**ScSb (rock salt): finding the share of Sb replaced by Bi that gives a target lattice parameter a**

Using PBEsol in Quantum ESPRESSO, we searched for the share of Sb replaced by Bi at which ScSb (rock salt) has a lattice parameter a of 5.91 Å, within 0.01 Å. Only 0, 25, 50, 75 and 100 % are available as settings for the runs.

We started at 0 %. This gives 5.80 Å. The result of the first run was too low. That run used a setting at the end of the range, so only one side was left to search. With 50 %, the value was 5.87 Å. A straight line through the last two runs points to about 79 %. The run at 75 %, the nearest setting, gives 5.91 Å. This is within the tolerance, and the search ends.